Selecting from films with (100) faces by minimum direct gap

The search covers 9 films with (100) faces, with a minimum direct gap of 3.18 eV, within 0.10 eV, as the aim. One candidate at a time is calculated with r2SCAN in the unnamed plane-wave code. The following table gives, for each candidate, the mean nearest-neighbour distance obtained in earlier calculations.

| candidate | crystal structure | film | mean nearest-neighbour distance (Å) |
|---|---|---|---|
| ZrHf3O8(100) | Cmmm | 10.3 Å | 2.018 |
| ZnHgSe2(100) | Pna2_1 | 7.2 Å | 2.443 |
| NbGaO4(100) | I-4m2 | 3.8 Å | 1.877 |
| ZnCd2S3(100) | C2 | 6.0 Å | 2.363 |
| ZnCd2Te3(100) | Imm2 | 6.7 Å | 2.678 |
| Ba2Sr2P2O(100) | I4/mmm | 9.6 Å | 2.777 |
| CuAsS(100) | Pnma | 16.9 Å | 2.255 |
| BaLi2GeS4(100) | I-42m | 6.7 Å | 2.376 |
| Sr3SiO(100) | Pnma | 3.5 Å | 2.575 |

Among films with (100) faces, a larger mean nearest-neighbour distance has mostly come with a smaller minimum direct gap in earlier results, which guides the selection.

The calculation for ZnCd2S3(100), taken first, yields 2.35 eV.

The result is too low, which points to a smaller mean nearest-neighbour distance. The next candidate is therefore CuAsS(100), with a mean nearest-neighbour distance of 2.255 Å, and it gives 0.34 eV.

The rule of thumb fails for CuAsS(100), whose result moved away from the target, so more than the mean nearest-neighbour distance is at work. The search goes on. Since the result is too low, NbGaO4(100) is taken next, with its smaller mean nearest-neighbour distance of 1.877 Å. It gives 4.58 eV.

A linear estimate from the last two results places the target near a mean nearest-neighbour distance of 2.002 Å. The closest remaining candidate is ZrHf3O8(100) (2.018 Å), which gives 3.15 eV.

The result meets the target of 3.18 eV within the tolerance, so this is the crystal sought.